Which of 12 films that contain indium has a surface energy of 1.18 J/m², within 0.04 J/m²? To answer this, we calculate the surface energy of one candidate after another with MACE-MPA-0 in MACE 0.3.16.

Earlier work has established the mean nearest-neighbour distance of all candidates. The values are as follows.

| candidate | crystal structure | film | mean nearest-neighbour distance (Å) |
|---|---|---|---|
| Al3InN4(010) | Cm | 8.0 Å | 1.8903 |
| AlInAg2Se4(100) | I-4 | 12.0 Å | 2.4716 |
| AlInSbN(11-20) | P3m1 | 5.9 Å | 2.1199 |
| Ga3InSbAs3(010) | Cm | 10.4 Å | 2.5233 |
| LiInO2(11-20) | R-3m | 4.8 Å | 2.0485 |
| GaIn2As3(11-20) | P3m1 | 10.7 Å | 2.5625 |
| GaInN2(11-20) | P3m1 | 6.7 Å | 1.9623 |
| Li3In(110) | Fm-3m | 7.0 Å | 2.7538 |
| Ga4InAs5(11-20) | R3m | 6.2 Å | 2.4758 |
| In2TlP3(11-20) | P3m1 | 6.3 Å | 2.5534 |
| GaInSb2(11-20) | P3m1 | 6.7 Å | 2.7038 |
| YSc2In2N5(100) | C2/m | 14.2 Å | 2.2239 |

Among films that contain indium, a larger mean nearest-neighbour distance has mostly gone together with a lower surface energy in earlier results. We use this tendency to choose among the candidates.

The first candidate is Ga4InAs5(11-20). Its surface energy comes out as 0.53 J/m². This is too low, so a crystal with a smaller mean nearest-neighbour distance is taken next: AlInSbN(11-20), with a mean nearest-neighbour distance of 2.1199 Å. It gives 0.37 J/m². The rule of thumb fails for AlInSbN(11-20), whose result lies further from the target. Other factors besides the mean nearest-neighbour distance must play a part. We continue the search. Since the value is too low, the next candidate should have a smaller mean nearest-neighbour distance. We choose Al3InN4(010) (1.8903 Å), which gives 1.67 J/m². A straight line through the last two results puts the target at a mean nearest-neighbour distance of about 1.9768 Å. Of the remaining candidates, GaInN2(11-20) comes nearest (1.9623 Å), and it gives 1.19 J/m². The result matches the target of 1.18 J/m² within the tolerance, so this is the crystal we were looking for.